# How the biaxial strain in the (0001) plane can be chosen to give GaIn3Se3S (P3m1) a set mean nearest-neighbour distance

Using PBE+D3(BJ) in Quantum ESPRESSO 7.5, we search for the biaxial strain in the (0001) plane at which the mean nearest-neighbour distance of GaIn3Se3S (P3m1) equals 2.582 Å to within 0.001 Å. The calculations, however, can be carried out only at -1, -0.5, 0, +0.5 and +1 %, so any answer has to come from among these settings.

Starting at 0 %, we obtain 2.586 Å.
We know that stretching a crystal usually moves its atoms apart. With the current value too high, this points us toward -1 %, and the run there gives 2.577 Å.
A linear estimate from the last two runs places the target near -0.44 %. The nearest setting we can use is -0.5 %, and there the calculation gives 2.582 Å.
This meets the target of 2.582 Å within the tolerance, which brings the search to an end.